Which of 10 crystals that contain calcium has a density of 2.504 g/cm³, within 0.090 g/cm³? We calculate the density of one candidate at a time with PBE in VASP 6.6.1.

Below, each candidate appears with its known mean atomic mass.

| candidate | structure | mean atomic mass (u) |
|---|---|---|
| SrCaTe2 | R-3m | 95.72 |
| Ca3AsP | Pm-3m | 45.23 |
| Ca3Zr2N | P-3m1 | 52.78 |
| CaInH | P4/mmm | 51.97 |
| CaH | Cmcm | 20.54 |
| Ba3CaNi | Pm-3m | 102.15 |
| Ca2CuAs3 | Immm | 61.41 |
| Na4Ca3 | Pm-3m | 30.31 |
| Ca3Ru | Cu3Au type | 55.33 |
| Ca3Mn | Cu3Au type | 43.79 |

In earlier results for crystals that contain calcium, candidates whose mean atomic mass is higher mostly have a density that is higher. This guides which one the search tries. Ca3Ru goes first, with a density of 3.452 g/cm³. To bring the value down, we try Na4Ca3, with a mean atomic mass of 30.31 u, which is lower. It returns 1.106 g/cm³. A linear estimate places the target at a mean atomic mass of about 45.22 u. The candidate nearest to that is Ca3AsP, at 45.23 u, and it gives 2.474 g/cm³. The result meets the target of 2.504 g/cm³, so this crystal is the answer.